The task is to set the biaxial strain in the (001) plane so that the strain normal to the plane of Mo (bcc) is -0.74 %, give or take 0.10 %. We use PW91 calculations in VASP. Only the following settings are possible for the runs: -1.6, -0.8, +0.8 and +1.6 %.

At +0.8 %, the first run gives -0.51 %. The value so far is too high. We know that a crystal that is stretched in a plane usually gets thinner across it. So the next run used +1.6 %. It gave -1.05 %. The settings +0.8 % and +1.6 % are neighbours. The target of -0.74 % lies between their results. Neither result is within the tolerance. The closest one is +0.8 %, with -0.51 %. A straight line between the two results reaches the target at about +1.14 %.